### Dependence of the surface energy of ZrMoN2 (P-6m2) on the thickness of a film with (11-20) faces and choice of a working point

For ZrMoN2 (P-6m2), the thickness of a film with (11-20) faces is to be found at which the surface energy comes to 2.33 J/m² ± 0.01 J/m². Each setting is calculated with PBEsol in VASP. The possible settings for a run are limited to 4.4, 5.9, 7.3 and 8.8 Å, so the answer has to be found among these values.

We begin at 8.8 Å, which yields 2.29 J/m².

The starting setting was the most extreme one available, and the value it produced was too low. It follows that the answer must lie among the settings on one side only. The next step therefore takes 7.3 Å, with the result 2.33 J/m². The result lies close enough to the target of 2.33 J/m², and the search stops after two runs.